A search for a given ionisation energy among films with (101) faces

Task: among 11 films with (101) faces, find one with an ionisation energy of 7.107 eV, within 0.100 eV. Each candidate is calculated separately with r2SCAN in the unnamed code.

Known from earlier calculations, the mean nearest-neighbour distance of each candidate is given in the following table.

```
candidate      crystal structure    film  mean nearest-neighbour distance (Å)
CaWO4(101)                I4_1/a   9.5 Å                               1.8748
SrB2C2(101)               I4/mcm   8.9 Å                               1.7361
TiO2(101)               I4_1/amd   3.5 Å                               1.8297
ScVO4(101)                I4_1/a   8.8 Å                               1.7726
Bi2TeO2(101)              I4/mmm   3.8 Å                               2.3033
CaMoO4(101)               I4_1/a  14.2 Å                               1.8702
Ba3Lu2O6(101)             I4/mmm   8.4 Å                               2.2479
LaZnPO(101)               P4/nmm   7.3 Å                               2.3303
BaAlGeF(101)              P4/nmm   3.9 Å                               2.5201
GdNbO4(101)               I4_1/a  14.2 Å                               1.9417
SrAlGaS4(101)             P4/nbm   9.2 Å                               2.3127
```

The choice is guided by earlier results for films with (101) faces, where a lower ionisation energy is mostly found together with a larger mean nearest-neighbour distance.

First, Ba3Lu2O6(101) is calculated, giving 4.229 eV. With the value below the target, TiO2(101) is chosen for its smaller mean nearest-neighbour distance of 1.8297 Å. It yields 8.153 eV. A straight line through the last two results puts the target at a mean nearest-neighbour distance of about 1.9412 Å. Among the candidates left, GdNbO4(101) comes nearest (1.9417 Å), and it gives 5.684 eV. The last two results, joined by a straight line, point to a mean nearest-neighbour distance of about 1.8771 Å. Of those left, CaWO4(101) with 1.8748 Å is nearest. It yields 6.377 eV. The result is too low, so the search moves to a smaller mean nearest-neighbour distance. For CaMoO4(101), with 1.8702 Å, the value is 6.397 eV. No untried candidate has a mean nearest-neighbour distance between 1.8297 Å and 1.8702 Å, which is where the results so far and the search rule place the wanted crystal. With that, the search is over after five runs. The nearest value came from CaMoO4(101): 6.397 eV.